Matching a desired electron affinity within films that contain oxygen

To find which of 14 films that contain oxygen has an electron affinity of 4.841 eV within 0.200 eV, calculations with LDA in VASP 6.6.1 were carried out candidate by candidate. The geometries were taken from an earlier relaxation with PBE.

For each candidate, the band gap is known from previous calculations and is shown in the table below.

| candidate | crystal structure | film | band gap (eV) |
|---|---|---|---|
| CO2(100) | P4_12_12 | 4.1 Å | 4.656 |
| LaBO3(010) | P2_1/m | 10.3 Å | 3.669 |
| WPbO4(001) | I4_1/a | 12.3 Å | 3.227 |
| GeO2(110) | rutile | 6.3 Å | 1.667 |
| LiTaO3(0001) | R-3 | 19.3 Å | 4.362 |
| HfO2(001) | Pbca | 10.2 Å | 3.484 |
| ZrHfO4(100) | Cmmm | 10.3 Å | 2.458 |
| La4Y2O9(001) | C2/m | 8.8 Å | 3.521 |
| Si2SO3(0001) | – | 7 Å, S at the surface | 2.629 |
| GeSnO4(010) | Cmmm | 6.6 Å | 1.184 |
| ScInCdO4(11-20) | R3m | 8.7 Å | 1.360 |
| SnSiO4(110) | C222_1 | 15.8 Å | 2.406 |
| LiGeBO4(100) | I-4 | 4.6 Å | 3.716 |
| MgSnO3(11-20) | R-3 | 10.7 Å | 1.180 |

The selection was guided by earlier results for films that contain oxygen, in which a larger band gap is mostly accompanied by a smaller electron affinity.

First, HfO2(001) was calculated, yielding an electron affinity of 4.115 eV. This result is too low, so a candidate with a smaller band gap was taken next: Si2SO3(0001), with a band gap of 2.629 eV. It gave 4.645 eV. The result matches the target of 4.841 eV, and the search among the crystals was ended.